Ru (hcp): setting the lattice parameter a by pressure

At which pressure does Ru (hcp) reach a lattice parameter a of 2.733 Å, to within 0.003 Å? This is settled by GFN1-xTB calculations run in tblite 0.8.0. We can run at 0, 4, 8, 12 and 16 GPa, with nothing in between.

Run 1, at 12 GPa, comes out at 2.686 Å. Current result is too low, and pressure usually shortens the lattice parameters. That points to 8 GPa, which comes out at 2.700 Å. Drawing a straight line through the two latest results puts the target at about -1.4 GPa, so 0 GPa is used as the nearest available setting. Result: 2.732 Å. This meets the tolerance. Search finished.